In this protocol the Grüneisen parameter of 10 crystals that contain sulfur is calculated one crystal after the other with PBEsol in Quantum ESPRESSO 7.5 until one of them reaches 0.731 within 0.060. The table below gives, for each candidate, the shear modulus obtained in earlier calculations.

```
candidate        shear modulus (GPa)
YScS2 (P4/mmm)                 51.88
ZnHg3S4 (P-43m)                18.85
Sc4SN3 (Pm-3m)                130.59
HgS (wurtzite)                 15.52
BeSO4 (I-4)                    33.10
CdSO4 (Cmcm)                   27.33
NaYS2 (R-3m)                   31.82
Be4Te3S (P-43m)                45.71
Y4Se3S (Pm-3m)                 37.48
Ca4TeS3 (Pm-3m)                35.83
```

The choice of candidate follows a trend seen in earlier results for crystals that contain sulfur: where the shear modulus is higher, the Grüneisen parameter is mostly larger as well.

1. The calculation for BeSO4, the first candidate, yields 0.546.
2. Because the last result is too low, we move to Y4Se3S, whose shear modulus of 37.48 GPa is higher. The calculation yields 1.994.
3. Since the result lies above the target, we turn to a crystal with a lower shear modulus, namely Ca4TeS3 at 35.83 GPa. It gives 1.677.

With the target set at 0.731, the computed values and the rule behind the search indicate that the crystal sought should have a shear modulus somewhere between 33.10 GPa and 35.83 GPa. None of the untried candidates lies in that range, so the search ends after three runs. The result that came nearest was 0.546, obtained for BeSO4.